Finding the biaxial strain in the (100) plane that gives PtIrSi2 (P2_1/m) a target in-plane stress

The task was to determine at which biaxial strain in the (100) plane PtIrSi2 (P2_1/m) has an in-plane stress of -2.78 GPa to within 0.60 GPa. I answered it with PBEsol runs in VASP. Calculations can be carried out at -1.5, -0.75, +0.75 and +1.5 % and at no other setting.

The first run, at +0.75 %, gave 3.03 GPa. So far the result is too high. It is known that more stretching needs more tensile stress. On that basis I continued with -0.75 %, which gave -3.19 GPa. The result lies within the tolerance of the target, so no further runs are needed.